### Biaxial strain in the (0001) plane required for a given volume per atom of AlGa2InSe4 (P3m1)

Target: a volume per atom of 26.33 Å³ for AlGa2InSe4 (P3m1), within 0.07 Å³. Variable: biaxial strain in the (0001) plane. Method: PET-MAD-S 1.6+D3(BJ) in UPET 0.3.1. The settings at which a run can be performed are -2, -1, 0, +1 and +2 %, and no intermediate values are available.

A first calculation at 0 % gives 25.54 Å³.

So far the result is too low. It is known that stretching a crystal usually gives it more volume. The next setting is therefore +2 %, and it yields 26.31 Å³. This is within the tolerance of the target, and the search stops after two runs.